The target is a volume per atom of 12.80 Å³, within 0.30 Å³, and the candidates are 14 crystals that contain nitrogen. Calculations with PET-OMat-S+D3(BJ) in UPET 0.3.1 are run for one candidate after another.

The search is guided by the mean atomic mass, which is known for each candidate and listed here.

| candidate | mean atomic mass (u) |
|---|---|
| Al7GaN8 (Cmmm) | 23 |
| Sc3GaIn2N6 (C2) | 43 |
| B6PN5 (P-6m2) | 14 |
| Y6ScGaN8 (C2/m) | 48 |
| GaBPN (P-6m2) | 31 |
| Y2AlN3 (R3) | 41 |
| Y2ScInN4 (C2/m) | 49 |
| Hf3N4 (Fd-3m) | 84 |
| Mg2SiSnN4 (I-42m) | 31 |
| AlGaB2N4 (Cm) | 22 |
| Sr6AlInN6 (P-6) | 54 |
| Y2GaInN4 (R3m) | 52 |
| YSc2Ga3N6 (C2) | 39 |
| Hf2GeN4 (Imma) | 69 |

Among crystals that contain nitrogen, a higher mean atomic mass has mostly gone with a larger volume per atom in earlier results. This trend guides the choice of candidates.

The first crystal to be calculated is Sc3GaIn2N6, and the result is 11.47 Å³.

To bring the value up, the next candidate should have a higher mean atomic mass. The choice is Y2GaInN4, at 52 u, which gives 12.75 Å³.

Y2GaInN4 meets the target with 12.75 Å³, after two runs.